Finding a crystal with a wanted effective hole mass among crystals that contain beryllium

The question here is which of 9 crystals that contain beryllium has an effective hole mass of 0.38 mₑ, within 0.01 mₑ. We calculate the effective hole mass one candidate at a time, with WC in FLEUR. Structure relaxation was done in an earlier step, using PBEsol. The table below lists the minimum direct gap of each candidate, taken from earlier calculations.

```
candidate           minimum direct gap (eV)
ZnBeS2 (P-4m2)                        3.059
BeS (zinc blende)                     5.554
BeS (wurtzite)                        5.021
CaBe2P2 (P-3m1)                       1.360
BeSe (zinc blende)                    4.245
BeCdSeS (R3m)                         1.822
BeTe (zinc blende)                    3.622
Be5CdSe6 (P3m1)                       1.406
CaBe2As2 (P-3m1)                      1.348
```

Among crystals that contain beryllium, a larger minimum direct gap has mostly gone with a larger effective hole mass in earlier results, and the search uses this to choose candidates.

To begin, we calculate ZnBeS2 and obtain 0.43 mₑ. That is too high, so we move to a crystal with a smaller minimum direct gap: BeCdSeS, at 1.822 eV. It gives 0.38 mₑ. This crystal meets the target within the tolerance. The search took two runs in total.